The question was which of 12 crystals that contain silicon would reach a formation energy of -3.1569 eV/atom, to within 0.1000 eV/atom. To answer it, the formation energy was calculated for one candidate after another with SevenNet-l3i5, using SevenNet.

Before the search, the mean nearest-neighbour distance of each candidate was collected from earlier calculations:

```
candidate	structure	mean nearest-neighbour distance (Å)
Ni2Pd2SiGe	P-6	2.4052
Si3Pb4C	P3m1	2.5063
Ag2PdSiO4	I-4m2	2.0016
Si2GeSnC2	P3m1	1.9855
V4Co2Ni2Si3Ge	Fmm2	2.3337
HfSi3O8	C2/m	1.8209
Lu2Si2O7	C2/m	1.7447
FeCoNiSi6	Imm2	2.3095
CoNi3Si2Ge2	Pm	2.3267
SiGe	Pm	2.3964
Si3Ge3N8	C2	1.7732
Ni4SiGe	P-6m2	2.3478
```

The choice was guided by earlier results for crystals that contain silicon, in which a larger mean nearest-neighbour distance was mostly found together with a higher formation energy. The first calculation was for V4Co2Ni2Si3Ge, and the result was -0.3763 eV/atom. Because the result was too high, the search turned to a smaller mean nearest-neighbour distance. Lu2Si2O7, with a mean nearest-neighbour distance of 1.7447 Å, gave -3.2789 eV/atom. A linear estimate from the last two results placed the target at a mean nearest-neighbour distance of about 1.7695 Å. The nearest candidate left was Si3Ge3N8 (1.7732 Å), which gave -0.5308 eV/atom. In total, three runs were made. Judging from the results and the rule used for the search, the mean nearest-neighbour distance of the wanted crystal was expected to lie between 1.7447 Å and 1.7732 Å. None of the remaining candidates had a mean nearest-neighbour distance in this range, so the search ended there. The closest value had been -3.2789 eV/atom, obtained for Lu2Si2O7.